SrZr3O6 (R32): finding the pressure that gives the wanted lattice parameter a

At what pressure does the lattice parameter a of SrZr3O6 (R32) reach 5.8224 Å, within 0.0030 Å? We answer this with MACE-MPA-0+D3(BJ) calculations in MACE. Only a fixed set of settings can be run: 0, 5, 10 and 15 GPa.

We start at 0 GPa. The result is 5.8513 Å. The last value was too high. Since pressure usually shortens the lattice parameters, the right move is toward 5 GPa. The result there is 5.8242 Å. The search ends here, after two runs, since this result meets the target within the tolerance.